### Share of Si replaced by Sn and the volume per atom of Si3N4 (P6_3/m)

This section determines the share of Si replaced by Sn at which the volume per atom of Si3N4 (P6_3/m) reaches 15.1 Å³, within 0.3 Å³, using PBEsol calculations in the unnamed code. Runs can be carried out at 0, 16.7, 66.7, 83.3 and 100 %, and at no other setting.

At 100 %, the initial run gives 16.6 Å³. The value from the first run, made at the end of the available range, is too high. The search accordingly moves to the settings that remain on one side, beginning with 83.3 %, which gives 15.2 Å³. This is within the tolerance, and the search ends after two runs.